This section searches for the pressure at which YB2 (P6/mmm) has a Fermi velocity of 5.845 ×10⁵ m/s, within 0.020 ×10⁵ m/s. The runs use LDA in Elk. These calculations start from structures that had already been relaxed with PBEsol. At present, the runs are limited to 0, 3, 6 and 12 GPa.

The search opens with a run at 12 GPa, which gives 5.639 ×10⁵ m/s.

A first run at the edge of the range gave a value that was too low. Because settings remain on one side only, 3 GPa is tried next. It gives 5.914 ×10⁵ m/s.

A linear estimate from the previous two runs gives about 5.3 GPa. Next comes 6 GPa, the nearest available setting, with 5.852 ×10⁵ m/s.

That result is close enough to 5.845 ×10⁵ m/s, and the search stops after three runs.